Which thickness of a film with (110) faces gives InSb (zinc blende) the wanted mean nearest-neighbour distance

Question: at which thickness of a film with (110) faces does the mean nearest-neighbour distance of InSb (zinc blende) reach 2.8139 Å, within 0.0001 Å? Calculations with PBEsol in VASP answer it. Runs are available only at 4.6, 9.2, 13.8 and 18.4 Å.

First run: 18.4 Å, giving 2.8156 Å. The first run sat at an extreme setting and came out too high. That leaves settings on one side only. 13.8 Å is next. It gives 2.8139 Å. This meets the target of 2.8139 Å. No further runs.